## Search over biaxial strain in the (001) plane for a chosen mean nearest-neighbour distance of Si (diamond)

Search over biaxial strain in the (001) plane for Si (diamond): the mean nearest-neighbour distance should come to 2.3531 Å within 0.0020 Å. Calculations: LAK, VASP. Calculations can be done at -3.6, -2.4, -1.2 and 0 % only.

The first run, at 0 %, gives 2.3649 Å. The last result is too high, and stretching a crystal usually moves its atoms apart. The next run therefore uses -2.4 % and gives 2.3402 Å. A straight line through the last two runs reaches the target at about -1.1 %. Nearest available setting: -1.2 %, giving 2.3524 Å. This meets the target within the tolerance, and no further runs are needed.